We searched 8 crystals that contain bismuth for an effective electron mass of 0.54 mₑ (within 0.02 mₑ). The effective electron mass of each candidate was computed in turn with SCAN+rVV10 in VASP. The following table collects the band gap for each candidate, as obtained in earlier calculations.

```
candidate  structure  band gap (eV)
TaPb2BiO6       Pmm2          1.528
GaWBiO6         P312          1.843
GaBiSeO6        P312          1.871
GaBiSO6         P312          2.728
InBiTeS2          Pm          0.699
Bi4Te4SO        P2/m          0.334
InBiS3           R3m          1.353
GaBiTeO6        P312          2.654
```

Earlier results for crystals that contain bismuth show that those with a larger band gap mostly have a larger effective electron mass, and we use this to guide the choice among them.

1. The first candidate is Bi4Te4SO, with an effective electron mass of 0.06 mₑ.
2. To bring the result up, we pick a crystal with a larger band gap, namely GaBiSeO6 (1.871 eV), and obtain 0.75 mₑ.
3. From a linear estimate based on the last two results, the target corresponds to a band gap near 1.403 eV. The closest remaining candidate is InBiS3 (1.353 eV), which yields 0.25 mₑ.
4. A straight line through the last two results puts the target at a band gap of about 1.653 eV. Of the candidates left, TaPb2BiO6 comes nearest, with 1.528 eV, and it gives 0.55 mₑ.

This meets the target of 0.54 mₑ within the tolerance, so the search ends with this crystal.